Tuning the lattice parameter a of Cs2PbO3 (Cmcm) through the share of O replaced by N

Here the task is to find which share of O replaced by N gives Cs2PbO3 (Cmcm) a lattice parameter a of 11.270 Å, within 0.001 Å, and PBEsol calculations in VASP 6.6.1 do the work. What we have to work with is a fixed set of settings, namely 0, 5.56, 8.33 and 16.67 %.

Beginning at 5.56 %, the result is 11.258 Å. We're too low, and we need a second point to see the trend, so we run at 0 %. The result is 11.270 Å. So we have hit the target of 11.270 Å within the tolerance, and it took two runs in total.